The biaxial strain in the (0001) plane at which Al2PN (P3m1) attains a volume per atom of 15.44 Å³, within 0.02 Å³, is sought through calculations with PBEsol in SIESTA 5.4.2. The computed data cover only the settings -0.75, 0, +0.75 and +1.5 %.

The first run, at 0 %, gives 15.11 Å³. The result is too low, and because stretching a crystal usually gives it more volume, the correction points toward +0.75 %. The run there gives 15.28 Å³.

By a straight line through the two latest runs, the target lies at about +1.46 %, so +1.5 % is next, giving 15.45 Å³. The result matches the target of 15.44 Å³ within the tolerance, so the search ends after three runs.